We sought the share of As replaced by Sn at which the lattice parameter c of Al8SbAs7 (C2) reaches 11.4808 Å, within 0.0040 Å, using r2SCAN calculations in the unnamed plane-wave code. Runs are available at 0, 3.57, 7.14 and 14.29 % and at no other settings.

At 7.14 %, the calculated value is 11.5100 Å. This is too high, and since a single run does not indicate which direction to take, a second run was performed at 3.57 %. It gives 11.4874 Å. As the value moved towards the target without reaching it, we went on to 0 %, where the result is 11.4786 Å. This lies within the tolerance, and the search ends here. Exactly 11.4808 Å would be expected near 0.89 %, as estimated by interpolation between the runs.